# Worked example: the share of Ge replaced by Sn at which Si5Ge3 (Amm2) reaches a given Poisson's ratio

The task is to find the share of Ge replaced by Sn at which Si5Ge3 (Amm2) has a Poisson's ratio of 0.256, within 0.003. Each trial is a PET-OMat-S calculation in UPET 0.3.1. It should be borne in mind that the computations are limited to 0, 33.3, 66.7 and 100 %.

A first calculation at 33.3 % yields 0.229. The result falls short of the target, and one run gives no sense of direction, so the next trial is at 100 %. It returns 0.257. This is within the tolerance, so the search stops here.